Using HSE06@PBE in GPAW, we go through 14 crystals of space group I4/mmm one by one, looking for a band gap of 3.39 eV within 0.10 eV. The geometries come from an earlier relaxation with PBEsol. We already have the mean atomic mass for all candidates, as listed below.

```json
[
  {"candidate": "Cs2SnI4Br2", "mean atomic mass (u)": 117},
  {"candidate": "Sr3SeO2", "mean atomic mass (u)": 62},
  {"candidate": "Mg3Br4F2", "mean atomic mass (u)": 48},
  {"candidate": "Na2PdH4", "mean atomic mass (u)": 22},
  {"candidate": "Ba4HfSnPb2O12", "mean atomic mass (u)": 73},
  {"candidate": "K2MgH4", "mean atomic mass (u)": 15},
  {"candidate": "Mg8Se5S3", "mean atomic mass (u)": 43},
  {"candidate": "Cs2MgH2F2", "mean atomic mass (u)": 47},
  {"candidate": "Hf2N2O", "mean atomic mass (u)": 80},
  {"candidate": "Ca2ZnAs2", "mean atomic mass (u)": 59},
  {"candidate": "Cs2Pb2Br5Cl", "mean atomic mass (u)": 112},
  {"candidate": "SrLi2Ta2O7", "mean atomic mass (u)": 48},
  {"candidate": "CsAgO", "mean atomic mass (u)": 86},
  {"candidate": "Ba4Sb2O", "mean atomic mass (u)": 116}
]
```

Among crystals of space group I4/mmm, a higher mean atomic mass has mostly gone with a smaller band gap in earlier results. We use that to guide the choice.

First up is Mg8Se5S3, with a band gap of 2.94 eV.

Too low a value calls for a lower mean atomic mass. The candidate Na2PdH4, with 22 u, is calculated next and gives 3.45 eV.

So this is the one, and no further candidates need checking.